This section searches 13 crystals of three elements for a Young's modulus of 342 GPa within 10 GPa, calculating one candidate at a time with PET-OMat-S in UPET 0.3.1.

The following table lists the candidates together with their volume per atom, taken from earlier calculations.

```json
[
  {"candidate": "ZrHfZn6", "structure": "I4mm", "volume per atom (Å³)": 16.643},
  {"candidate": "Rb3BrCl2", "structure": "P-6m2", "volume per atom (Å³)": 39.427},
  {"candidate": "CoCu5Ag2", "structure": "P3m1", "volume per atom (Å³)": 13.355},
  {"candidate": "Si3Sn4C", "structure": "Pmm2", "volume per atom (Å³)": 24.679},
  {"candidate": "HfNb4N5", "structure": "C2/m", "volume per atom (Å³)": 11.243},
  {"candidate": "TiCrB", "structure": "P-62m", "volume per atom (Å³)": 11.042},
  {"candidate": "MnNi6Pt", "structure": "Pmm2", "volume per atom (Å³)": 11.749},
  {"candidate": "ZrRuSb", "structure": "P31m", "volume per atom (Å³)": 19.351},
  {"candidate": "HfV3O8", "structure": "Pmmm", "volume per atom (Å³)": 10.954},
  {"candidate": "MnCdTe2", "structure": "P-3m1", "volume per atom (Å³)": 26.779},
  {"candidate": "MgGeN2", "structure": "R-3m", "volume per atom (Å³)": 9.706},
  {"candidate": "W2MoSi6", "structure": "C222", "volume per atom (Å³)": 13.582},
  {"candidate": "Y3ScRh4", "structure": "Im-3m", "volume per atom (Å³)": 19.396}
]
```

Among crystals of three elements, a larger volume per atom has mostly gone with a lower Young's modulus in earlier results, and the choice is made accordingly.

1. The first calculation, for CoCu5Ag2, yields a Young's modulus of 111 GPa.
2. Being below the target, the result points to a crystal with a smaller volume per atom. For MgGeN2, with 9.706 Å³, the calculation gives 337 GPa.

The crystal sought has thereby been found, after two runs in total.